This search asks at which biaxial strain in the (001) plane the maximum zone-centre phonon frequency without LO shift of ZrH (P4_2/mmc) reaches 1334 cm⁻¹, within 2 cm⁻¹. PBEsol calculations in VASP 6.6.1 answer it. For this question, the data set offers runs at -0.8, 0, +0.8 and +1.6 % and nowhere else.

Starting at 0 %, the calculation gives 1348 cm⁻¹.
Since the value is too high and one run gives no direction, the next run goes to −0.8 %. It returns 1362 cm⁻¹.
A straight line through the two latest runs hits the target at roughly +0.80 %. At +0.8 %, the nearest available setting, the result is 1334 cm⁻¹.
That matches the target of 1334 cm⁻¹ within the tolerance, and the search ends after three runs.